Calculations with PET-MAD-S 1.6 in UPET 0.3.1 are run on 12 crystals that contain titanium in turn. The aim is a bulk modulus of 259.2 GPa. The tolerance is 6.0 GPa. Earlier calculations provide the starting data. The table lists the mean nearest-neighbour distance for each candidate.

| candidate | mean nearest-neighbour distance (Å) |
|---|---|
| HfTi2NbN4 (P2/m) | 2.15 |
| TiAgRu2 (P4/mmm) | 2.65 |
| TiNbRu2 (Heusler) | 2.71 |
| Ti4WC2N3 (R3m) | 2.12 |
| TiTaAl6 (Cmmm) | 2.70 |
| Ti4AlSiN2 (P-6m2) | 2.25 |
| TiW2MoSi5 (Cm) | 2.59 |
| Ti3Cu2W (P4/mmm) | 2.67 |
| TiZnCl6 (R-3) | 2.37 |
| TiMo3N2 (Imm2) | 2.09 |
| HfTiGe2 (P2_1/m) | 2.63 |
| TiNbAl6 (P4/mmm) | 2.71 |

In earlier results for crystals that contain titanium, the mean nearest-neighbour distance and the bulk modulus mostly move in opposite directions. Candidates with a larger mean nearest-neighbour distance are therefore expected to have a lower bulk modulus. This guides the choice.

1. The first calculation is for TiNbRu2. The bulk modulus is 169.2 GPa.
2. The value is too low. TiZnCl6 is calculated next, because its mean nearest-neighbour distance of 2.37 Å is smaller. The result is 32.9 GPa.
3. The result for TiZnCl6 does not follow the rule of thumb. It lies further from the target. Other factors besides the mean nearest-neighbour distance matter. Since the value is too low, the next crystal needs a smaller mean nearest-neighbour distance. TiMo3N2 has a mean nearest-neighbour distance of 2.09 Å. Its calculated value is 253.5 GPa.

The calculation for TiMo3N2 yields 253.5 GPa, which satisfies the target. No further candidates are needed. The search used three runs.